This entry tracks the search for the biaxial strain in the (11-20) plane that brings the volume per atom of Al2SbAs (R3m) to 26.36 Å³, within 0.03 Å³, using CHGNet 0.3.0 calculations in the chgnet package. We only have calculations at -2, -1, 0, +1 and +2 %, so those are the settings to choose from.

At 0 %, the first result is 26.26 Å³. The value so far is too low. Since stretching a crystal usually gives it more volume, the next setting to try is +2 %, which gives 26.52 Å³. A linear estimate from the last two runs points to about +0.8 %. We use +1 %, the closest setting available, and get 26.41 Å³. No setting hits the target of 26.36 Å³. The results for 0 % and +1 %, which are neighbours, lie on either side of it, but neither is within the tolerance. The closer of the two is +1 %, with 26.41 Å³. A straight line between the two results reaches the target at about +0.7 %.